The question was which biaxial strain in the (001) plane gave HfTiCN (P4/mmm) a density of 9.346 g/cm³, within 0.030 g/cm³. It was answered with calculations using MS2 in VASP 6.6.1. Calculations could be carried out only at -2, -1, 0, +1 and +2 %.

At -2 %, the first run gave 9.970 g/cm³. The current value was too high, and stretching a crystal usually lowers its density. Accordingly, 0 % was chosen as the next setting. Its run gave 9.647 g/cm³. Following a straight line through the last two points, the target was expected at about +1.9 %. The next run, at +2 %, gave 9.344 g/cm³. This value was accepted as within the tolerance, which ended the search.